Finding the biaxial strain in the (11-20) plane that gives PbSb2O6 (P-31m) a target volume per atom

At what biaxial strain in the (11-20) plane does the volume per atom of PbSb2O6 (P-31m) come to 14.94 Å³, within 0.01 Å³? To find out, we ran PET-MAD-S 1.6 calculations in UPET at several settings. Because runs can only be done at 0, +0.5, +1 and +1.5 %, the question has to be settled at one of these settings.

At 0 %, the first calculation yields 14.84 Å³. Our current value is too low. Physics points the way here: stretching a crystal usually gives it more volume. Following that, we moved to +1 % and obtained 15.03 Å³. Drawing a straight line through the last two results puts the target near +0.53 %, so we run at +0.5 %, the closest setting available, and get 14.94 Å³. This meets the tolerance, and the search is finished.

The table below lists every run described above, in the order they were carried out.

| strain (%) | volume per atom (Å³) |
|---|---|
| 0 | 14.84 |
| 1 | 15.03 |
| 0.5 | 14.94 |